Sifting through crystals that contain aluminium in pursuit of a given Young's modulus

Here the search runs over 10 crystals that contain aluminium: the aim is a Young's modulus of 187.1 GPa, within 3.0 GPa, and each candidate is calculated on its own with EAM in LAMMPS.

Previous calculations supply the mean nearest-neighbour distance of all the candidates, gathered in the table below.

```
candidate    structure  mean nearest-neighbour distance (Å)
AlCu2Pt          P-3m1                               2.6195
Al5Cu             Cmmm                               2.6826
Al8CoNi7          Pmmm                               2.4476
Al5Cu             R-3c                               2.8058
Al2Ni2CuAg5         Pm                               2.6943
AlCu5             P2/m                               2.5463
Al6Ag             C2/m                               2.8476
Al5Ag3          P4/mmm                               2.8598
Zr3Al3NiCu2      P-62m                               2.5962
Al6Co             C2/m                               2.5350
```

Among crystals that contain aluminium, a larger mean nearest-neighbour distance has usually gone together with a lower Young's modulus. That pattern steers the search.

1. First up is Al6Ag: its Young's modulus comes out at 71.5 GPa.
2. Since the value is below the target, a crystal with a smaller mean nearest-neighbour distance comes next. Al8CoNi7, whose mean nearest-neighbour distance is 2.4476 Å, yields 189.2 GPa.

That settles it: this is the crystal that meets the target of 187.1 GPa.